Search of crystals that contain chromium for a specified value of mean nearest-neighbour distance

From a set of 10 crystals that contain chromium, a crystal with a mean nearest-neighbour distance of 2.194 Å is sought, with a tolerance of 0.010 Å. The mean nearest-neighbour distance is computed for one candidate at a time using PBE in VASP 6.6.1.

The mean atomic mass is already known for each candidate and is listed in the following table.

| candidate | structure | mean atomic mass (u) |
|---|---|---|
| Ti6CrGeC4 | P-6m2 | 38 |
| CrMo3CN3 | Pm | 49 |
| CsCr2O6 | Fd-3m | 37 |
| VCrO4 | Cmmm | 28 |
| TaCrAlC | P6_3mc | 68 |
| TiCrC | P3m1 | 37 |
| TaCrMo4N6 | P3m1 | 58 |
| CrH2 | I4/mmm | 18 |
| BaCrSb2 | I4/mmm | 108 |
| Hf2TiCrN4 | P-3m1 | 64 |

Among crystals that contain chromium, a higher mean atomic mass has mostly been found together with a larger mean nearest-neighbour distance in earlier results, and the search is directed accordingly.

1. The first calculation is carried out for CrMo3CN3 and yields a mean nearest-neighbour distance of 2.123 Å.
2. The value lies below the target. The search therefore moves to TaCrMo4N6, whose mean atomic mass of 58 u is higher, and obtains 2.150 Å.
3. The straight line through the two latest results reaches the target at a mean atomic mass near 73 u. TaCrAlC, whose mean atomic mass of 68 u is the closest among those left, gives 2.204 Å.

With this result the search is complete after three runs. The crystal matches 2.194 Å within the tolerance.